Runs with PBE in Quantum ESPRESSO search for the biaxial strain in the (110) plane that brings the minimum direct gap of BaZrO3 (cubic perovskite) to 3.32 eV, within 0.02 eV. At 0, +0.8, +1.6 and +2.4 % a run is possible, and at no other setting.

The first run, at 0 %, gives 3.41 eV.

Already at an end of the range, the first run gave a value that is too high. That leaves settings on one side only. Next is +0.8 %, which gives 3.31 eV.

With 3.31 eV, the run at +0.8 % meets the target. This took two runs in all.